## Searching crystals of three elements for a target elastic constant C11

The question here is which of 10 crystals of three elements has an elastic constant C11 of 65 GPa, within 9 GPa, with the elastic constant C11 calculated for one candidate at a time at the PET-OMAD-S level in UPET. The table below lists the mean nearest-neighbour distance of each candidate, taken from earlier calculations.

```
candidate	mean nearest-neighbour distance (Å)
HfSn5N8 (F-43m)	2.1129
Zr2TiC3 (I4/mmm)	2.2095
ZnSnAs2 (I-42d)	2.4944
LiZnCu2 (Heusler)	2.5020
Na3PSe4 (P-42_1c)	2.4988
TaGe2Pb (P-4m2)	2.5809
AlNiCu (P3m1)	2.4547
CaPd2P2 (I4/mmm)	2.4676
SnPbSe2 (R-3m)	2.9978
YRu2P2 (I4/mmm)	2.4768
```

Earlier results for crystals of three elements point to a common trend: where the mean nearest-neighbour distance is larger, the elastic constant C11 is mostly lower. This relation guided the choice of candidates. The first candidate is AlNiCu, whose elastic constant C11 comes out as 230 GPa. The value lies above the target, which points to a candidate whose mean nearest-neighbour distance is larger. For TaGe2Pb, with 2.5809 Å, the result is 66 GPa. This crystal is therefore the one that was sought, and the search ended there.